**The density of MoTeSe (P-6m2) as a function of biaxial strain in the (0001) plane**

The goal is a density of 7.686 g/cm³ for MoTeSe (P-6m2), with a tolerance of 0.030 g/cm³. We vary the biaxial strain in the (0001) plane and calculate each case with r2SCAN+D3(BJ) in VASP 6.6.1. The choice is restricted. Runs are possible at -4.5, -3, -1.5 and 0 %, and not at values in between.

Our first run is at 0 %. It yields 7.345 g/cm³. Here the result is too low. Since stretching a crystal usually lowers its density, we can tell where to look rather than guess. The next run uses −3 %, and it yields 7.691 g/cm³. This meets the target of 7.686 g/cm³ within the tolerance. The search took two runs. If we interpolate between the runs, 7.686 g/cm³ is reached exactly at roughly −2.96 %.